At what thickness of a film with (001) faces does the surface energy of WSiGe (Cmcm) reach 1.90 J/m² within 0.01 J/m²? Runs with PBE in PySCF 2.15.1 settle this. Calculations are available only at 4.6, 7, 9.3 and 11.6 Å, so the answer must be chosen from these settings.

In the first run, at 9.3 Å, the value obtained is 1.87 J/m². With the value below the target and no slope available from one run, a second run is made at 11.6 Å, giving 1.90 J/m². This agrees with the target of 1.90 J/m² within the tolerance, so the search ends after two runs.